I wanted to find which of 10 crystals that contain sulfur has a minimum direct gap of 1.2 eV, within 0.1 eV, calculating the minimum direct gap for one candidate at a time with LDA in FLEUR MaX-R8.1. The geometries come from a prior relaxation with PBEsol.

I list the candidates with their mean atomic mass, which was available before the search.

```
candidate    structure  mean atomic mass (u)
Zr2SN2           P-3m1                    49
TiCu4S4          I-42m                    48
ZnS        zinc blende                    49
NaLuS2            R-3m                    66
Mg3HgTe3S         P3m1                    86
Tl3AsS3            R3m                   112
MgCdSeS            R3m                    62
LaAgSO          P4/nmm                    74
ZnS                R3m                    49
In2SeS          Pmn2_1                    85
```

I guide the choice by a trend seen in earlier results for crystals that contain sulfur: those with a higher mean atomic mass mostly have a smaller minimum direct gap. I started with MgCdSeS and obtained 1.5 eV. Since the value exceeds the target, I took NaLuS2, whose mean atomic mass is higher at 66 u. The result was 3.0 eV. For NaLuS2 the value moved the wrong way, so the mean atomic mass is only a rough guide. The search continued. To bring the value down, I picked Tl3AsS3, with a higher mean atomic mass (112 u), and got 0.7 eV. Since the value falls short of the target, I took Mg3HgTe3S, whose mean atomic mass is lower at 86 u. The result was 0.5 eV. Contrary to the rule of thumb, Mg3HgTe3S lies further from the target. The mean atomic mass is evidently not all that counts, and I went on with further candidates. To bring the value up, I picked LaAgSO, with a lower mean atomic mass (74 u), and got 1.3 eV. That matches the target of 1.2 eV within the tolerance, so this is the crystal I was after.